# Dependence of the effective hole mass of Li2S (antifluorite) on the share of S replaced by Te

This section determines the share of S replaced by Te that brings the effective hole mass of Li2S (antifluorite) to 0.60 mₑ, to within 0.01 mₑ, using PBEsol as implemented in VASP. Calculations are available only at the settings 0, 25, 75 and 100 %.

Starting at 75 %, the calculation produces 0.49 mₑ. This is too low. A single run does not show which way the setting should move, so a second run is made at 100 %. It gives 0.45 mₑ.

A straight line through the last two runs reaches the target at about 6 %. The nearest available setting is 0 %, which gives 0.70 mₑ. From the last two runs, a linear estimate puts the target at roughly 40 %. At 25 %, the nearest setting available, the result is 0.60 mₑ. At 25 %, the value of 0.60 mₑ lies within the tolerance, so 25 % is the answer. In total, four runs were needed.

The table below lists all runs described above, in the order in which they were carried out.

```
share replaced (%)  hole mass (mₑ)
75                            0.49
100                           0.45
0                             0.70
25                            0.60
```